Which pressure gives Pd (fcc) a mean nearest-neighbour distance of 2.727 Å, within 0.001 Å? Each run is a PBEsol calculation in VASP. The available settings are 0, 2.5, 5 and 7.5 GPa, and no runs can be made at other values.

At 0 GPa the calculation gives 2.738 Å. The value so far is too high. Since pressure usually brings the atoms closer together, the next setting is 2.5 GPa, which gives 2.728 Å. That lies close enough to the target of 2.727 Å, and the search stops here after two runs.